### Which of the crystals that contain boron has the wanted effective electron mass

Sought is a crystal among 11 crystals that contain boron whose effective electron mass lies within 0.030 mₑ of 0.197 mₑ. Calculations use PBEsol in CP2K, one candidate after another. The crystal structures were relaxed beforehand with another method, r2SCAN. For each candidate, earlier calculations provide the minimum direct gap:

| candidate | structure | minimum direct gap (eV) |
|---|---|---|
| GaSnBO4 | Pnma | 3.1 |
| Al5B2As7 | R3m | 0.4 |
| AlBAs2 | I2_12_12_1 | 0.8 |
| LaScB2S6 | R-3 | 1.9 |
| AlIn3B2N6 | Cm | 0.7 |
| B2PN | P-4m2 | 1.2 |
| GaPbBO4 | Pnma | 3.2 |
| YScB2S6 | R-3 | 1.9 |
| SrGaBO4 | Pnma | 3.7 |
| LiBO2 | P2_1/c | 5.6 |
| Al5B2P7 | R3m | 1.2 |

Among crystals that contain boron, a larger minimum direct gap has mostly gone with a larger effective electron mass in earlier results, so the search uses this as a guide.

1. The first candidate is GaPbBO4, with an effective electron mass of 0.704 mₑ.
2. To bring the value down, Al5B2As7 is taken next, since its minimum direct gap is smaller (0.4 eV). The result is 0.102 mₑ.
3. The straight line through the last two points meets the target at a minimum direct gap near 0.8 eV. The candidate closest to this is AlBAs2 (0.8 eV): 0.331 mₑ.
4. Drawing a straight line through the last two results gives a minimum direct gap of about 0.6 eV for the target. Next, then, is AlIn3B2N6 (0.7 eV), with 0.201 mₑ.

Match found. The search is complete after four runs.